Which of 9 crystals of space group Cmmm has a mean nearest-neighbour distance of 2.210 Å, within 0.040 Å? The mean nearest-neighbour distance is calculated with PBEsol in the unnamed code, one candidate at a time. Each candidate with its known mean atomic mass:

| candidate | mean atomic mass (u) |
|---|---|
| In3Ni2Ag | 94.95 |
| AuBiF4 | 80.32 |
| Hf4C3O | 95.75 |
| Fe6Ni3IrRu2 | 75.46 |
| La3Pb7 | 186.71 |
| Zr3TiN4 | 47.20 |
| La3Sn7 | 124.77 |
| ZrHf3N4 | 85.34 |
| La3Ge7 | 92.51 |

Among crystals of space group Cmmm, a higher mean atomic mass has mostly gone with a larger mean nearest-neighbour distance in earlier results. The choice of the next candidate relies on this, within crystals of space group Cmmm only.

Starting with Hf4C3O, the calculated mean nearest-neighbour distance is 2.269 Å. This is too high, so a crystal with a lower mean atomic mass is next: La3Ge7, with 92.51 u. It gives 2.931 Å. La3Ge7 does not follow the rule of thumb, and the mean atomic mass evidently is not all that matters. The search goes on. The next candidate, Fe6Ni3IrRu2, has a lower mean atomic mass of 75.46 u and gives 2.437 Å. Above target, so a lower mean atomic mass is needed. Zr3TiN4, at 47.20 u, gives 2.214 Å. With this result the crystal meets the target of 2.210 Å, after four runs in all.